Problem: 12 crystals that contain potassium are candidates for a band gap of 1.646 eV, within 0.200 eV. We calculate them one by one with PBE0@PBE in GPAW 26.7.0. All crystal structures had first been relaxed with r2SCAN.

The table below lists the mean atomic mass of each candidate, known in advance.

```
candidate                 mean atomic mass (u)
KCaF3 (cubic perovskite)                    27
K3SeO4F (I4/mcm)                            31
KPO3 (R3m)                                  24
K2TaNbO6 (Amm2)                             45
KIn2MoF6 (Fm-3m)                            48
K2PdCl4 (P4/mmm)                            47
KNa5Sb2 (P3m1)                              50
K2NaSb (P6_3mc)                             56
KLuZr2O6 (Pmm2)                             49
K5NaSb2 (P3m1)                              58
KMgSb (P4/nmm)                              62
K3Sb (P6_3/mmc)                             60
```

Use the trend found earlier for crystals that contain potassium: a higher mean atomic mass mostly means a smaller band gap. Calculating KPO3 first yields a band gap of 5.888 eV. Too high, so the next pick has a higher mean atomic mass: K2TaNbO6, 45 u, giving 4.569 eV. To bring the value down, we choose a higher mean atomic mass. K3Sb has 60 u and gives 1.511 eV. This crystal meets the tolerance and ends the search.